We want the biaxial strain in the (100) plane at which the strain normal to the plane of TiSn3Se2S6 (C2) comes to -0.844 %, give or take 0.200 %, and we are finding it with r2SCAN in VASP. Runs are only possible at -1.6, -0.8, +0.8 and +1.6 %.

Starting from +1.6 %, we get -1.545 %. So far the result is too low. Since a crystal that is stretched in a plane usually gets thinner across it, we moved to -0.8 % next, and that gave 0.755 %. Following a straight line through the last two runs, the target should be near +0.87 %. At +0.8 %, the nearest setting available, we get -0.763 %. That result falls inside the tolerance, which completes the search.